I want to know at what share of Al replaced by In the Poisson's ratio of AlP (zinc blende) comes to 0.2771, within 0.0008, and I determine this from PBEsol calculations run in GPAW 26.7.0. Runs are available only at 0, 25, 50, 75 and 100 %.

Starting point: 50 %, with a result of 0.2879. Too high. A single run gives no direction, so I added a run at 0 % and got 0.2769. The result is within tolerance of the target, so no further runs are needed. Total: two runs. Exactly 0.2771 would need about 0.9 %, interpolated between the runs.